The aim is a density of 7.50 g/cm³ for CdPb3Se4 (C2/m), within 0.02 g/cm³, and the setting to vary is the biaxial strain in the (100) plane. Each run is a PBE calculation in CP2K 2026.2. Runs are possible at -1.5, 0, +1.5 and +3 %, and at no other settings.

My first calculation is at 0 %. It gives 7.61 g/cm³. The current result is too high. I use the fact that stretching a crystal usually lowers its density, so +3 % is the natural next step. It gives 7.40 g/cm³. If the value changed linearly, the target would be reached at about +1.6 %. The closest available setting is +1.5 %. It gives 7.50 g/cm³. That meets the target 7.50 g/cm³ within the tolerance, and I stop.